Calculations with PBEsol in SIESTA 5.4.2 were used to find the share of Ti replaced by Hf that brings the formation energy of Ba2SrTi3O9 (Cmmm) to -3.60 eV/atom within 0.01 eV/atom. The computed settings are restricted to 0, 33.3, 66.7 and 100 %.

The initial calculation at 33.3 % yields -3.46 eV/atom. As the value is above the target and its dependence on the setting is not yet known, a further run was made at 66.7 %, yielding -3.53 eV/atom. The previous change moved the value toward the target without reaching it. Continuing in the same direction, the run at 100 % gives -3.60 eV/atom. The result agrees with the target of -3.60 eV/atom within the tolerance, so no further runs were made.